In this section I look among 11 tin-doped crystals for one whose substitution energy is 0.79 eV, to within 0.04 eV. Each candidate was calculated in turn with PBE, using the unnamed plane-wave code.

The following table summarises the change in volume per atom of each candidate, taken from calculations carried out earlier.

```
candidate,crystal structure,defect,change in volume (%)
YScInN3,Imm2,"Sn-doped, cell of 54 atoms",-0.05
Al13Os4,C2/m,"Sn-doped, cell of 34 atoms",1.59
Li2Ga4PtRh,R-3m,"Sn-doped, +2% biaxial strain in the (0001) plane, cell of 32 atoms",0.79
Sc4In3N7,C2/m,"Sn-doped, cell of 28 atoms",-0.19
La4BiSb3,Pm-3m,"Sn-doped, cell of 32 atoms",-0.31
AlGaIn2O6,P-6m2,"Sn-doped, cell of 30 atoms",1.27
InAlN2,I-42d,"Sn-doped, cell of 32 atoms",0.68
AlGa3O6,R3,"Sn-doped, cell of 40 atoms",3.02
Cr4AlCuS8,F-43m,"Sn-doped, cell of 28 atoms",2.43
MgAlAu2,P6_3/mmc,"Sn-doped, cell of 32 atoms",1.66
TiAl10Mo,R-3,"Sn-doped, cell of 48 atoms",1.16
```

Earlier results for tin-doped crystals show that those with a larger change in volume per atom mostly have a higher substitution energy. I use this to guide the choice of the next candidate.

The search starts with Sn-doped Al13Os4. Its substitution energy is 1.78 eV. The result is above the target. Moving to a smaller change in volume per atom, I took Sn-doped YScInN3, at −0.05 %, which gives 0.84 eV. A straight line through the last two results puts the target at a change in volume per atom of about −0.14 %. Of the remaining candidates, Sn-doped Sc4In3N7 comes nearest, at −0.19 %, and it gives 0.79 eV. The search is over: this is the crystal that meets the target of 0.79 eV.